Finding a crystal with the right electron affinity among sheets that contain chromium

Among 8 sheets that contain chromium, we are looking for one with an electron affinity of 4.63 eV, within 0.03 eV. We compute the electron affinity for one crystal after another, using PBEsol in VASP 6.6.1.

From earlier calculations, we already know the mean nearest-neighbour distance of each candidate:

```
candidate  mean nearest-neighbour distance (Å)
CrCoCl6                                  2.236
CrGeTe3                                  2.584
VCrCl6                                   2.329
CrPS4                                    2.102
CrBr3                                    2.478
TiCrCl6                                  2.351
CrBr2Cl                                  2.403
CrSBr                                    2.399
```

To choose the next candidate, we lean on earlier results for sheets that contain chromium, which show that those with a larger mean nearest-neighbour distance mostly have a smaller electron affinity.

First up is CrPS4, with an electron affinity of 4.99 eV.

Too high. CrCoCl6, whose mean nearest-neighbour distance is 2.236 Å, is larger in mean nearest-neighbour distance and gives 5.36 eV.

CrCoCl6 doesn't follow the rule of thumb, since its result lies further from the target. So there is more to it than the mean nearest-neighbour distance. Since the result is too high, CrBr3 is chosen next for its larger mean nearest-neighbour distance (2.478 Å). Its calculation yields 4.57 eV.

Linearly, the last two results point to a mean nearest-neighbour distance near 2.460 Å. The closest candidate still open is CrBr2Cl at 2.403 Å, which gives 4.63 eV.

This is the crystal we were looking for, so the search ends here.